Mg2ZnO3 (P-3m1): adjusting strain along [0001] under uniaxial stress to reach a prescribed band gap

The aim is to find the strain along [0001] under uniaxial stress at which the band gap of Mg2ZnO3 (P-3m1) reaches 5.047 eV, within 0.005 eV. This is determined by a series of HSE06 calculations in the unnamed code. Structural relaxation was carried out beforehand with a different method, PBEsol. Calculations are available only at the following settings: -1.5, -1, -0.5 and 0 %.

A first calculation is made at 0 % and returns 4.942 eV. The first run lay at the limit of the available settings, and its value is too low. Of the settings left, -0.5 % is taken next. The result is 4.978 eV. The last two results, joined by a straight line, point to about -1.46 %. Calculation at the nearest available setting, -1.5 %, returns 5.045 eV. This agrees with the target of 5.047 eV within the tolerance, and the search ends after three runs.